Calculations with PBE in SIESTA were run to find the pressure that brings the volume per atom of TiTaAl2 (Pmmm) to 16.19 Å³, within 0.03 Å³. Runs are restricted to 0, 1.5, 3 and 6 GPa, and no intermediate settings can be computed.

The first run, at 0 GPa, gives 16.53 Å³. So far the value is too high. Since pressure lowers the volume per atom, the next setting lies on the side that corrects this, and 1.5 GPa gives 16.36 Å³. From a linear estimate through the last two runs, the target lies at about 3.0 GPa. The closest setting, 3 GPa, gives 16.18 Å³. With this, the search is complete after three runs.